Which of 11 crystals of space group Pnma that contain oxygen has a minimum direct gap of 1.56 eV, to within 0.10 eV? The minimum direct gap is calculated with r2SCAN in VASP 6.6.1, one candidate at a time.

From earlier calculations, the formation energy of each candidate is already known, as listed below.

| candidate | formation energy (eV/atom) |
|---|---|
| GaPbBO4 | -2.12 |
| Cs2O | -1.08 |
| SrGaBO4 | -2.70 |
| CdSnO3 | -1.66 |
| CaTiO3 | -3.49 |
| KTaO3 | -2.67 |
| AlPO4 | -2.86 |
| InPO4 | -2.29 |
| GaPO4 | -2.33 |
| ZnGeO3 | -1.71 |
| Y2O3 | -3.84 |

In earlier results for crystals of space group Pnma that contain oxygen, those with a higher formation energy have mostly had a smaller minimum direct gap, so we choose candidates with this in mind. For the first candidate, SrGaBO4, we obtain a minimum direct gap of 4.42 eV. To bring the value down, we move to CdSnO3, whose formation energy of -1.66 eV/atom is higher. Its result is 1.56 eV. That matches the target of 1.56 eV, so this crystal is the one sought.